We want to find the pressure at which CaTi2PbO6 (P4/mmm) has a volume per atom of 11.618 Å³, give or take 0.010 Å³. To find it, we run PBEsol calculations in VASP. The available settings are limited to 0, 1.5, 3 and 4.5 GPa.

Our first try is at 0 GPa, which gives 11.707 Å³. Our current value is too high, and pressure lowers the volume per atom. The search therefore moves to 3 GPa, which gives 11.528 Å³. Drawing a straight line through the last two results, we expect the target near 1.5 GPa. We take the closest available setting, 1.5 GPa, and get 11.616 Å³. The result is close enough to the target, so we are done after three runs.

Here is a summary of all the runs above, kept in the order in which they were carried out.

```
pressure (GPa)  volume per atom (Å³)
0                             11.707
3                             11.528
1.5                           11.616
```